The aim was to identify, among 12 crystals of space group C222, a crystal whose mean nearest-neighbour distance equals 2.70 Å to within 0.01 Å. Calculations at the PET-OMat-S level were run with UPET 0.3.1 for one candidate at a time. Known values of the mean atomic mass for the candidates are listed as follows.

```
candidate       mean atomic mass (u)
Al6BiSbAs4                     66.03
TaW2Ge6                       109.38
CdAuSn8                       125.91
Sc3Ge2SbTe4Se4                 87.73
V3Si4As2                       46.11
ZrHf2TaSi8                     71.15
Ta2NbAl6                       68.52
Nb2VSi6                        45.03
CuAuSn8                       121.02
V2Zn5Al                        56.97
CdNiBi8                       184.29
Zn3Te2Se                       88.39
```

For crystals of space group C222, it was found earlier that the mean nearest-neighbour distance is mostly larger where the mean atomic mass is higher. This trend is used in selecting candidates.

The search was started with CdAuSn8. Its mean nearest-neighbour distance was found to be 2.94 Å.

Since the last result was too high, a candidate with a lower mean atomic mass was taken. For V2Zn5Al (56.97 u), 2.70 Å was obtained.

The target of 2.70 Å is thus met within the tolerance, and the search is concluded after two runs.